The question here is which of 11 crystals that contain scandium has an effective hole mass of 0.792 mₑ, to within 0.040 mₑ. We calculate the effective hole mass for one candidate at a time with PBEsol in VASP. Structures were not relaxed in these runs but taken from a prior relaxation with PBE.

Earlier calculations provide the minimum direct gap for every candidate, shown here.

```
candidate           minimum direct gap (eV)
Sc2AlGaN4 (Pmm2)                        1.8
Y2ScAlO6 (Fm-3m)                        2.5
YSc2Al2GaN6 (C2)                        1.7
Sc4InN5 (C2/m)                          1.3
ScAlO3 (R3c)                            4.8
LaSc2AlO6 (P3m1)                        3.1
La2ScAlO6 (P4/mmm)                      2.8
YSc4InN6 (C2)                           1.4
Sc4Ti3O12 (R-3)                         2.6
LuScS3 (R-3c)                           1.6
ScInO3 (R-3)                            3.2
```

Earlier results for crystals that contain scandium show that those with a larger minimum direct gap mostly have a larger effective hole mass, which guides the choice. The search begins with LaSc2AlO6, giving 1.348 mₑ. Too high, then, so we look for a smaller minimum direct gap and pick YSc2Al2GaN6 (1.7 eV). The result is 0.644 mₑ. The linear estimate from the last two results is a minimum direct gap of about 2.0 eV. The closest remaining candidate is Sc2AlGaN4, at 1.8 eV, which gives 0.466 mₑ. Contrary to the rule of thumb, Sc2AlGaN4 takes us further from the target. The minimum direct gap evidently does not decide everything, and we carry on. Since the value is too low, a crystal with a larger minimum direct gap comes next. That is Sc4Ti3O12, at 2.6 eV, and it yields 0.964 mₑ. From a straight line through the last two results, the minimum direct gap we want is about 2.3 eV. The nearest remaining candidate is Y2ScAlO6 (2.5 eV), giving 0.819 mₑ. This crystal is the one sought, which ends the search after five runs.